I used MACE-MPA-0 in MACE 0.3.16 to find which of 12 crystals of three elements reaches a Debye temperature of 583.1 K. The tolerance was 10.0 K, and each run covered one candidate. The mean atomic mass is already known for each candidate. Here it is:

| candidate | structure | mean atomic mass (u) |
|---|---|---|
| SrCuO2 | P4/mmm | 45.8 |
| CaNi3C | Pm-3m | 45.6 |
| BaSrPt10 | P6/mmm | 181.3 |
| CdZnS2 | R3m | 60.5 |
| Fe3CoB4 | Imm2 | 33.7 |
| Eu2Al3In | R-3m | 83.3 |
| Ru8Si7Ge | R3 | 67.4 |
| Si10GePb | Cm | 46.7 |
| V5WN6 | C2/m | 43.5 |
| Mn6AuIr | P-6m2 | 89.9 |
| AlSbO3 | cubic perovskite | 39.3 |
| Ga2AsP | R-3m | 61.3 |

Earlier results tell us something about crystals of three elements. When the mean atomic mass is higher, the Debye temperature is mostly lower. I relied on that.

I started with Si10GePb, which gives 386.2 K.

This falls short. Fe3CoB4 has a lower mean atomic mass, 33.7 u, so I tried it next. It gives 801.3 K.

The last two results, on a straight line, reach the target at a mean atomic mass near 40.5 u. Among the candidates left, AlSbO3 is nearest with 39.3 u. It comes out at 586.0 K.

This is the one. The search among the crystals stops here.